Using PBEsol in FLEUR MaX-R8.1, we look for the biaxial strain in the (001) plane that brings the minimum direct gap of Ba2HfSe2S2 (I4/mmm) to 0.651 eV, within 0.006 eV. The starting point is a set of structures relaxed with HSE06, a different method from the one behind these results. We're limited here, because the only settings available for a run are -1.2, 0, +1.2 and +2.4 %.

First we try 0 %. That gives 0.611 eV.

That's below the target. Since one run can't tell us the direction, we add a run at +2.4 %, which gives 0.691 eV.

Drawing a straight line through the last two points puts the target near +1.2 %, so we go to +1.2 %, the closest available setting, and get 0.651 eV.

That is close enough, and with three runs made the search is finished.